Here the aim is to adjust the share of Se replaced by Te until the formation energy of ReMo3Se3S5 (Pm) comes within 0.010 eV/atom of -0.610 eV/atom. Each run is a calculation with rev-vdW-DF2 in Quantum ESPRESSO. Only the settings 0, 33.3, 66.7 and 100 % are available for the calculations.

At 0 %, the calculated value is -0.745 eV/atom. With the first run at an end of the range and its result too low, the remaining candidates lie on one side. 66.7 % is run next and gives -0.613 eV/atom. This lies within the tolerance, and we stop the search at this point.